# Tuning the density of ZrTiMo2Si4 (Pmm2) through the strain along [001] under uniaxial stress

For ZrTiMo2Si4 (Pmm2), the density is to be brought to 5.805 g/cm³, within 0.005 g/cm³, by varying the strain along [001] under uniaxial stress. Calculations with PBE in Quantum ESPRESSO supply the values. The accessible settings are limited to -2, -1, 0, +1 and +2 %.

Starting at +2 %, the calculation returns 5.750 g/cm³.
It is established that stretching a crystal usually lowers its density. With the value so far too low, the search continues at +1 %. The result is 5.775 g/cm³.
A straight line through the last two runs reaches the target at about -0.2 %. The nearest available setting is 0 %, which gives 5.802 g/cm³.
The search ends here, after three runs. The result is within the tolerance.